The question is which pressure brings the static permittivity of Mg2ZnC3N6 (C2/m) to 9.95, within 0.10. It is answered by PBEsol calculations carried out with the unnamed plane-wave code. Runs are available at 0, 4, 8 and 16 GPa and at no intermediate or further settings.

The first calculation is done at 0 GPa and gives 11.35.

The first run used a setting at one end of the available range, and the result was too high. Only settings on one side are therefore left, and 8 GPa was run next. It gave 9.63.

Since the target is between the values at 0 GPa and 8 GPa, 4 GPa is chosen next. The result is 10.21.

The search ends without a setting that fits. Between 4 GPa and 8 GPa, two neighbouring settings, the result passes 9.95, yet neither is close enough. The best is 4 GPa at 10.21. Interpolating linearly gives about 5.8 GPa for the target.